**The minimum direct gap of MoTeSe (P-6m2) as a function of biaxial strain in the (0001) plane**

The question addressed is which biaxial strain in the (0001) plane brings the minimum direct gap of MoTeSe (P-6m2) to 1.675 eV, within 0.030 eV. Answers are obtained from B3LYP calculations carried out in PySCF 2.15.1. The geometries were taken from an earlier relaxation with rev-vdW-DF2. Calculations are available only at the following settings: -3, -2, -1 and 0 %.

The search begins at 0 %, where the result is 1.347 eV. The first run used the extreme setting, and the value it gave is too low. Only settings on one side of the range remain, so -1 % is tried next. It gives 1.468 eV. According to a linear estimate based on the last two runs, the target should be met at about -2.7 %. At -3 %, the nearest setting that can be used, the result is 1.737 eV. Between -3 % and -1 % the target must be crossed. The next calculation is accordingly placed at -2 % and gives 1.599 eV. The adjacent settings -3 % and -2 % enclose the target of 1.675 eV between their results, and no further setting lies between them. Neither result is within the tolerance. The closest result is that of -3 %, 1.737 eV, and a straight line between the two reaches the target near -2.6 %.